This section identifies a crystal among 12 crystals that contain oxygen whose effective electron mass equals 0.28 mₑ within 0.02 mₑ. Each candidate is calculated in turn with PBE in VASP.

The following table collects the band gap of each candidate as obtained in earlier calculations.

```
candidate,structure,band gap (eV)
Sr2ZrSnO6,Amm2,2.36
Mg2GaInO5,P6_3/mmc,1.99
TaPb2BiO6,I4/m,1.47
Ba3Ti2PbO9,Cmmm,1.16
Zr3GeO8,Amm2,2.54
Ba4PbO5,I4/mmm,1.24
CsLaZrHfO6,Amm2,3.13
RbZn2BBr2O3,R32,3.62
BPO4,I-4,7.26
NaNO2,Imm2,2.45
HfSnO4,P-42_1m,2.37
LiTi2AlO6,P4/mmm,0.72
```

We select candidates using earlier results for crystals that contain oxygen, in which a larger band gap mostly accompanies a larger effective electron mass. Our first calculation, for BPO4, gives 0.58 mₑ. The value exceeds the target. We therefore choose RbZn2BBr2O3, whose band gap is smaller at 3.62 eV, and obtain 0.44 mₑ. The result lies above the target, which points to CsLaZrHfO6 with its smaller band gap of 3.13 eV. It yields 0.81 mₑ. The rule of thumb fails for CsLaZrHfO6, whose result lies further from the target. The band gap alone thus does not determine the result, and we continue. A smaller band gap should lower the result, so we calculate Mg2GaInO5, with 1.99 eV, and find 0.26 mₑ. With this result inside the tolerance, the search identifies this crystal and concludes after four runs.